Target transverse strain for AlGa5As6 (P3m1) through adjustment of the strain along [1-100] under uniaxial stress

The question here is at which strain along [1-100] under uniaxial stress the transverse strain of AlGa5As6 (P3m1) reaches 0.202 %, within 0.040 %. We answer it with GFN1-xTB calculations in tblite 0.8.0. The choice is limited to -1.6, -0.8, +0.8 and +1.6 %. Runs at other settings are not possible.

Our starting point is -1.6 %, which gives 0.454 %.

The result so far is too high, and a crystal that is stretched in one direction usually shrinks across it. On that basis the search continues with +0.8 %, which returns -0.211 %.

Following a straight line through the last two runs leads to roughly -0.69 %. The closest available setting, -0.8 %, yields 0.217 %.

This meets the target of 0.202 % within the tolerance, so no further runs are needed.